# Density of states near the Fermi level of CsRe2BiO8 (P-3m1) as a function of biaxial strain in the (0001) plane

Calculations with SIESTA at the LDA level are used to find the biaxial strain in the (0001) plane at which CsRe2BiO8 (P-3m1) has a density of states near the Fermi level of 0.400 states/eV per atom ± 0.004 states/eV per atom. Input structures: relaxed with r2SCAN. Runs exist for -3, -1.5, 0, +1.5 and +3 % only. Other settings are not covered.

The first run, at 0 %, gives 0.446 states/eV per atom.

The result is too high. A second point at +1.5 % is needed to establish the direction. It gives 0.467 states/eV per atom.

From the last two points, a straight line predicts the target at about −3.3 %. Running at −3 %, the nearest available value, gives 0.401 states/eV per atom.

This value meets the target within the tolerance, and the search is finished after three runs.